# Maximum zone-centre phonon frequency without LO shift across crystals of space group P6/mmm that contain zinc: looking for a match

Question for this entry: which of the 9 crystals of space group P6/mmm that contain zinc reaches a maximum zone-centre phonon frequency without LO shift of 287 cm⁻¹ (within 5 cm⁻¹)? Each candidate gets its own PET-OMAD-S calculation in UPET.

Here is the mean nearest-neighbour distance of each candidate, as known from earlier work:

```
candidate,mean nearest-neighbour distance (Å)
LaZn3Si2,2.656
Zn2Cd,2.677
LiZn2,2.546
YZn5,2.629
LaZn5,2.680
ZnBe5,2.185
CaZn5,2.656
NaZn2,2.744
SrZn5,2.700
```

For crystals of space group P6/mmm that contain zinc, earlier results suggest that when the mean nearest-neighbour distance is larger, the maximum zone-centre phonon frequency without LO shift is mostly lower. That guides my next pick.

First run: Zn2Cd, with a maximum zone-centre phonon frequency without LO shift of 181 cm⁻¹. To bring the value up I chose YZn5, whose mean nearest-neighbour distance of 2.629 Å is smaller. Its result is 249 cm⁻¹. That is too low, so next is a crystal with a smaller mean nearest-neighbour distance: LiZn2, at 2.546 Å. It gives 288 cm⁻¹. This is within tolerance, so the search ends here after three runs.